At which biaxial strain in the (001) plane does the density of Hf2VAlO8 (I-4) reach 7.16 g/cm³, within 0.02 g/cm³? Calculations with PBE in VASP 6.6.1 answer this. Values are available at 0, +1.2, +2.4 and +3.6 %. Other settings have no entries.

The search begins at 0 %, with a result of 7.48 g/cm³. The current value is too high. The next setting is +2.4 %, because stretching a crystal usually lowers its density. The result is 7.27 g/cm³. By a straight line through the last two points, the target lies at about +3.7 %. Nearest setting: +3.6 %. Result: 7.17 g/cm³. The target is met within the tolerance. The search ends after three runs.